Task: which of 13 crystals of four elements has a minimum direct gap of 1.8 eV, within 0.1 eV? We calculate the minimum direct gap with PBEsol in SIESTA, one candidate at a time. The mean atomic mass of each candidate is already known. It is listed below.

```
candidate    structure  mean atomic mass (u)
SrCaHf2O6        Fm-3m                    58
Cs2CuAsBr6       Fm-3m                    88
Zr2HfTiO8         Cmm2                    45
NaSbTeSe           R3m                    88
Mg2GaAgS4       Pmn2_1                    44
NbVWO8              Cm                    41
Zn3Hg3Se2S4       P3m1                    90
K2CaSiO4         I-42m                    26
Sc2Ge2Te4Se         Cm                    92
Ga2InAs2P         Imm2                    73
AlGa4SbAs4          Cm                    73
LaTaSn2O6         C2/m                    65
CaZr3Pb2O9        P4mm                    58
```

Earlier results for crystals of four elements show a pattern. Those with a higher mean atomic mass mostly have a smaller minimum direct gap. This guides our choice.

The first candidate is Zr2HfTiO8. The calculation gives 2.6 eV. This is too high. So we pick a crystal with a higher mean atomic mass: SrCaHf2O6, with 58 u. It gives 3.6 eV. SrCaHf2O6 gives a result further from the target. This contradicts the rule of thumb. Other things besides the mean atomic mass matter. We keep searching. Being above the target, this calls for a higher mean atomic mass. The next candidate is therefore Zn3Hg3Se2S4, whose mean atomic mass of 90 u leads to 0.4 eV. The result is too low. Next comes a crystal with a lower mean atomic mass. We take LaTaSn2O6 (65 u) and get 1.8 eV. So this crystal is the one we wanted. We stop.